We look for the pressure that brings the minimum direct gap of TiSO5 (Pnma) to 4.409 eV, within 0.005 eV, using PBEsol0 calculations in VASP. All calculations use structures relaxed earlier with PBEsol. The accessible settings are limited to 0, 1.5, 3, 4.5 and 6 GPa.

The first run, at 1.5 GPa, gives 4.433 eV. The result exceeds the target. A second run, at 0 GPa, shows the direction and gives 4.407 eV. This lies within the tolerance of the target, so no further run is needed. Total: two runs. By interpolation, the setting for exactly 4.409 eV is about 0.12 GPa.